Which biaxial strain in its plane gives SnS2 (single layer) a minimum optical phonon frequency of 185.1 cm⁻¹? A deviation of up to 0.4 cm⁻¹ is accepted. The minimum optical phonon frequency is calculated with PBE in VASP. The choice of setting is limited to 0, +0.75, +1.5 and +3 %.

Start at 0 %. This gives 186.8 cm⁻¹.

The value from the first run is too high. That run used an extreme setting, so every remaining setting lies on one side. We try +1.5 % next and get 185.2 cm⁻¹.

The target is 185.1 cm⁻¹, and this result lies within the tolerance. We stop here.